The aim is to identify, among 12 crystals of four elements, one whose formation energy equals −0.83 eV/atom within 0.10 eV/atom. Each candidate is calculated separately in the unnamed code using r2SCAN.

Earlier calculations provide the volume per atom for every candidate, as given in the following table.

```
candidate,structure,volume per atom (Å³)
ZrHfCN,R3m,12.317
Sn3PbSeS3,P4/mmm,25.790
Ni3PtSi2Ge2,Pm,13.418
CdPb2SeS2,P-3m1,25.250
MgTeH2O5,C2/c,11.861
TiW2CN2,Amm2,10.144
Cu3Si2GeP6,C2,17.878
Ca3Ag3Sb2P,P-6,23.089
Ga2InAuSb4,Pmm2,30.332
LaLuAl2O6,R32,10.450
LuYSc2O6,P4/mmm,12.563
MgCd2HgSe4,I-42m,28.329
```

In earlier results for crystals of four elements, those with a larger volume per atom have, for the most part, a higher formation energy. The selection of candidates takes this into account.

1. The initial calculation, for Ga2InAuSb4, returns −0.10 eV/atom.
2. With the value too high, CdPb2SeS2 is chosen next for its smaller volume per atom of 25.250 Å³. The calculation returns −0.68 eV/atom.
3. Linear estimation from the two latest results points to a volume per atom near 23.936 Å³. The remaining candidate closest to this is Ca3Ag3Sb2P (23.089 Å³), for which the result is −0.82 eV/atom.

This crystal therefore meets the target of −0.83 eV/atom within the tolerance and is the one sought.